Which of 11 crystals that contain yttrium has a maximum zone-centre phonon frequency without LO shift of 424.9 cm⁻¹, to within 20.0 cm⁻¹? To answer this, the maximum zone-centre phonon frequency without LO shift is calculated for one candidate at a time, with PBEsol in VASP. The table below lists the volume per atom of each candidate, taken from earlier calculations.

\begin{tabular}{lr}
\hline
candidate & volume per atom (Å³) \\
\hline
YHg2 (P6/mmm) & 23.099 \\
LaYSi (I4/mmm) & 26.770 \\
GdYN2 (P4/mmm) & 14.614 \\
YSc2Al3N6 (C2/m) & 10.454 \\
YScN2 (R-3m) & 12.724 \\
YCu2Pb (Heusler) & 18.436 \\
YPbBi2 (P4/mmm) & 28.667 \\
LuYV2O8 (I-4) & 11.434 \\
YGaN2 (I-42d) & 12.997 \\
YCuTeO (Pmm2) & 20.344 \\
YAl2GaN4 (C2/m) & 10.159 \\
\hline
\end{tabular}

Since earlier results for crystals that contain yttrium show the maximum zone-centre phonon frequency without LO shift mostly to be lower when the volume per atom is larger, the candidates are chosen with this in mind.

We start with YSc2Al3N6. Its maximum zone-centre phonon frequency without LO shift is 709.9 cm⁻¹.

As the result lies above the target, the next choice is YCu2Pb, with a larger volume per atom of 18.436 Å³. It gives 168.4 cm⁻¹.

From the last two results, a straight line suggests a volume per atom of about 14.655 Å³. The remaining candidate closest to this is GdYN2 (14.614 Å³), giving 412.8 cm⁻¹.

This crystal is therefore the one we were looking for, and no further candidates need checking.